We want to know at which biaxial strain in the (100) plane the volume per atom of SiO2 (Ama2) comes to 16.13 Å³, allowing a deviation of 0.06 Å³. Calculations with PBEsol in VASP 6.6.1 give the answer. Calculations are available at -2, -1, 0, +1 and +2 % and at no other settings.

The first run, at 0 %, gives 15.51 Å³.

At this point the value is too low. It is known that stretching a crystal usually gives it more volume, so the search moves to +2 %. The result there is 16.12 Å³. Since this is close enough to 16.13 Å³, the search is complete.